The ionisation energy of 12 films that contain sodium is calculated one candidate after another with HSE06@PBE in GPAW 26.7.0, until one is within 0.200 eV of 7.152 eV. All structures used here had previously been relaxed with PBE.

Earlier calculations provide the band gap for all candidates, as listed below.

| candidate | crystal structure | film | band gap (eV) |
|---|---|---|---|
| Na2Se(110) | antifluorite | 4.8 Å | 2.90 |
| Na2Te(110) | antifluorite | 10.4 Å | 2.80 |
| NaBiO2(001) | C2/c | 9.6 Å | 2.97 |
| Na3Ag2F5(010) | Immm | 4.9 Å | 3.57 |
| NaF(001) | rock salt | 9.4 Å | 7.66 |
| KNaCl2(11-20) | R-3m | 8.5 Å | 5.65 |
| Na2S(110) | antifluorite | 13.9 Å | 3.16 |
| Na4ZrCO6(100) | C2 | 14.0 Å | 4.39 |
| NaS(11-20) | P6_3/mmc | 4.5 Å | 2.84 |
| K4Na2Te3(110) | – | 8 Å, K at the surface | 2.45 |
| KNaGeF6(110) | F-43m | 11.7 Å | 7.58 |
| Na3AsS4(001) | P-42_1c | 10.8 Å | 2.92 |

For films that contain sodium, earlier results indicate that the ionisation energy is mostly higher when the band gap is larger. This rule guided the next choice. The first candidate is Na4ZrCO6(100), with an ionisation energy of 5.714 eV. Since the value is too low, the next candidate should have a larger band gap. KNaCl2(11-20) (5.65 eV) is chosen and gives 7.113 eV. The result matches the target of 7.152 eV, so this is the crystal sought. The search took two runs.